Finding a crystal with a chosen formation energy among crystals that contain aluminium

There are 12 crystals that contain aluminium to choose from. We want one whose formation energy is -2.7174 eV/atom, within 0.1000 eV/atom, and we calculate one candidate at a time with PBE in GPAW 26.7.0. Earlier calculations give the mean nearest-neighbour distance of each candidate. The table below lists these values.

\begin{tabular}{lrr}
\hline
candidate & structure & mean nearest-neighbour distance (Å) \\
\hline
AlGa2InSb4 & Cm & 2.7040 \\
BaHfAl2O6 & P4/mmm & 2.0157 \\
Sr3Hf3Al16 & C2/m & 2.7334 \\
TaAlO4 & I-4m2 & 1.9559 \\
BaAl2SnO6 & P4/mmm & 2.0369 \\
Sc3AlSi & Pm-3m & 2.6915 \\
KLaAl2As2 & Pm & 2.7767 \\
Al3Ga2SbAs4 & R3m & 2.5056 \\
TiAl3Co4 & Im-3m & 2.5007 \\
BaAlSi & P-6m2 & 2.8631 \\
Al3Co2Rh & P-3m1 & 2.4861 \\
TiAlO3 & R3c & 1.9181 \\
\hline
\end{tabular}

In earlier results for crystals that contain aluminium, crystals with a larger mean nearest-neighbour distance mostly show a higher formation energy. The choice of candidate follows this trend.

1. First in line is KLaAl2As2. The calculated formation energy is -0.4906 eV/atom.
2. Too high. To bring the value down, we move to a smaller mean nearest-neighbour distance. The next candidate is BaAl2SnO6 with 2.0369 Å, and it gives -2.1523 eV/atom.
3. That is too high, so next we pick a crystal with a smaller mean nearest-neighbour distance: TiAlO3, at 1.9181 Å. It gives -2.7801 eV/atom.

This is within the tolerance of the target, so this crystal is the one we were looking for.